Among 13 films with (11-20) faces that contain arsenic, one with an ionisation energy of 4.39 eV, within 0.05 eV, is to be found. Candidates are calculated one by one with PBEsol in the unnamed plane-wave code.

Earlier calculations give the mean nearest-neighbour distance of each candidate, listed in the table below.

```
candidate          crystal structure    film  mean nearest-neighbour distance (Å)
CuSiAsS(11-20)                   R3m   3.8 Å                               2.1791
In3AsP2(11-20)                  P3m1   8.4 Å                               2.5400
BaMg2As2(11-20)                P-3m1  13.4 Å                               2.7676
SrMg2As2(11-20)                P-3m1   8.8 Å                               2.7147
Al3InSb3As(11-20)                R3m   8.7 Å                               2.5722
BaHfAs2(11-20)                  R-3m   8.0 Å                               2.7475
AlIn2Sb2As(11-20)               P3m1   8.8 Å                               2.6429
In2SbAs(11-20)                   R3m  11.2 Å                               2.6928
Ga2AsN(11-20)                   P3m1   3.6 Å                               2.0405
CdGeAsP(11-20)                   R3m   4.1 Å                               2.3592
Ga4InAs5(11-20)                  R3m   6.1 Å                               2.4606
GaAlAs2(11-20)                   R3m  18.0 Å                               2.4420
Ga3SbAsP(11-20)                 P3m1   4.1 Å                               2.3884
```

Earlier calculations on films with (11-20) faces that contain arsenic show that the ionisation energy mostly decreases as the mean nearest-neighbour distance increases. This rule, which we apply only to films with (11-20) faces that contain arsenic, guides the choice.

A calculation for In2SbAs(11-20) comes first and yields 4.69 eV. Since the value is too high, we look for a larger mean nearest-neighbour distance. BaMg2As2(11-20), at 2.7676 Å, gives 4.09 eV. The linear estimate from the last two results is a mean nearest-neighbour distance of about 2.7302 Å. We take SrMg2As2(11-20), whose mean nearest-neighbour distance of 2.7147 Å is nearest, and obtain 4.28 eV. After three runs, the search ends without finding the crystal. The rule we followed and the values already computed point to a mean nearest-neighbour distance somewhere between 2.6928 Å and 2.7147 Å. None of the remaining candidates lies in that window. Of all the results, that of SrMg2As2(11-20) came closest, at 4.28 eV.